The aim was to identify the share of Ca replaced by Pb at which CaF2 (fluorite) has a band gap of 6.49 eV, within 0.20 eV. To this end, HSE06 calculations were carried out with the unnamed plane-wave code. No runs are possible at settings other than 0, 25, 50, 75 and 100 %.

A first run at 100 % gave 5.74 eV. The first run was performed at an end of the range of settings and fell short of the target. The remaining candidates therefore lay on one side only, and the calculation was repeated with 50 %, giving 5.83 eV. Since the previous change was insufficient though correct in direction, the next run was made further on, at 25 %, yielding 6.46 eV. With this value, the target is reproduced within the tolerance, and the search was terminated.